Candidates from a set of 10 crystals of space group C2 are calculated one at a time with PBEsol in GPAW 26.7.0, until one shows a formation energy of −3.3089 eV/atom within 0.0900 eV/atom.

Earlier calculations report the mean nearest-neighbour distance of all candidates, and the table below summarises these values.

```
candidate      mean nearest-neighbour distance (Å)
AlIn3Hg2Te8                                 2.7452
ScInGe2O7                                   1.8294
Zn4Ge2SnPbAs8                               2.4663
TaInAs                                      2.6630
Sn2Pb3Te3SeS                                3.0103
BaLaBiCl8                                   2.8563
In4CuAuSn4                                  2.7478
LuYSi2O7                                    1.7476
LaYAg2W4O16                                 1.9105
Cs2AlGaS4                                   2.6084
```

For crystals of space group C2, earlier results link a larger mean nearest-neighbour distance to a higher formation energy in most cases, which directs the search. The first candidate, BaLaBiCl8, gives −1.9804 eV/atom. This is too high, so we turn to a crystal with a smaller mean nearest-neighbour distance: Cs2AlGaS4, with 2.6084 Å, gives −1.2175 eV/atom. Contrary to the rule of thumb, Cs2AlGaS4 lands further from the target, which shows that mean nearest-neighbour distance is not all that counts. The search goes on. To bring the value down, we select LuYSi2O7, whose mean nearest-neighbour distance of 1.7476 Å is smaller, and obtain −3.2497 eV/atom. The result identifies this crystal as the one sought.